### Reaching a target in-plane stress in Fe2Co (Fmmm) by adjusting the biaxial strain in the (010) plane

The question is at which biaxial strain in the (010) plane the in-plane stress of Fe2Co (Fmmm) reaches 5.0 GPa, within 0.6 GPa. Calculations with MEAM in LAMMPS 22 Jul 2025 are used to answer it. Runs can be carried out at -1.5, -0.75, +0.75 and +1.5 %, and at no other setting.

The first setting tried is +0.75 %. It gives 2.8 GPa. So far the value is too low. The relevant fact is that more stretching needs more tensile stress. Accordingly, +1.5 % is tried next. Its result is 5.4 GPa. With 5.4 GPa at +1.5 %, the target is met. The search ended after two runs.